## Looking through crystals of four elements for the right Debye temperature

This example shows how to search 12 crystals of four elements for a Debye temperature of 216.6 K, to within 10.0 K, by calculating the Debye temperature of one candidate at a time with SevenNet-0 in SevenNet 0.13.0. From earlier calculations we already know the volume per atom of each candidate:

| candidate | volume per atom (Å³) |
|---|---|
| ZrTaVN3 (P-6) | 11.431 |
| Zn2CdHgS4 (P3m1) | 23.297 |
| HfTiCN (I-4m2) | 11.124 |
| Ca8Bi3SbO2 (Amm2) | 26.869 |
| La2YAlO6 (P2_1) | 15.242 |
| Ca2YRuO6 (C2/m) | 13.351 |
| ZrNbCrN3 (Imm2) | 10.904 |
| Ba2CoNiO5 (P4/mmm) | 14.222 |
| MgZn3Cd2O6 (R3) | 13.822 |
| Mo4BP2C (P-3m1) | 12.862 |
| BaSrTa2O6 (Fm-3m) | 13.819 |
| LaLuPCl (R3m) | 24.277 |

Earlier results for crystals of four elements show that those with a larger volume per atom mostly have a lower Debye temperature. We use this to guide our choice.

We begin with MgZn3Cd2O6, which gives a Debye temperature of 335.2 K. That is too high, so we pick a crystal with a larger volume per atom: Zn2CdHgS4, whose volume per atom is 23.297 Å³. It gives 230.3 K. The last two results define a straight line that reaches the target at a volume per atom of about 24.534 Å³. LaLuPCl, with 24.277 Å³, is the closest of the remaining crystals, and it gives 215.2 K. That is close enough to the target of 216.6 K, so the search ends with this crystal.